## Finding the pressure that gives Cs2NaAuCl6 (I4/mmm) a target density

The task is to find the pressure at which Cs2NaAuCl6 (I4/mmm) has a density of 4.36 g/cm³, to within 0.07 g/cm³. The density is calculated with PBE in VASP 6.6.1. Runs are possible at 0, 1.5, 3 and 6 GPa and at no other setting.

The search begins with a run at 1.5 GPa, which gives 3.92 g/cm³. It is known that pressure raises the density. Since the value so far is too low, this points the search toward 6 GPa, and that setting gives 4.54 g/cm³. The target lies between the results at 1.5 GPa and 6 GPa, so the next run is at 3 GPa, between the two. It gives 4.17 g/cm³. The settings 3 GPa and 6 GPa are neighbours, and the target of 4.36 g/cm³ lies between their results, but neither result is within the tolerance. The closer of the two is 6 GPa, with 4.54 g/cm³. A straight line between the two results reaches the target at about 4.5 GPa.